## The mean nearest-neighbour distance of WSi2 (I4/mmm) as a function of thickness of a film with (001) faces: locating a target value

The aim here is to find the thickness of a film with (001) faces at which the mean nearest-neighbour distance of WSi2 (I4/mmm) comes to 2.574 Å, within 0.002 Å. Each step is a PBE calculation run in Quantum ESPRESSO. Calculations are available only at 3.9, 7.9, 11.8 and 15.7 Å, so the answer has to be one of these settings.

The first run, at 15.7 Å, gives 2.582 Å. Starting from the end of the range gave a value that was too high. That leaves settings on one side only. With 11.8 Å the result is 2.574 Å. The result is therefore acceptable and no further runs are needed.